We determine the biaxial strain in the (010) plane at which the density of WMo3Se8 (Imm2) reaches 7.566 g/cm³ to within 0.020 g/cm³, using PET-OMat-S+D3(BJ) calculations performed with UPET. Runs could be performed exclusively at 0, +1.2, +2.4 and +3.6 %, and no intermediate settings were considered.

We begin at 0 %, which gives 7.700 g/cm³. The value obtained so far is too high. Since stretching a crystal usually lowers its density, the next run used +1.2 %, which gave 7.567 g/cm³. This meets the target: at +1.2 %, the value is 7.567 g/cm³, after two runs in total.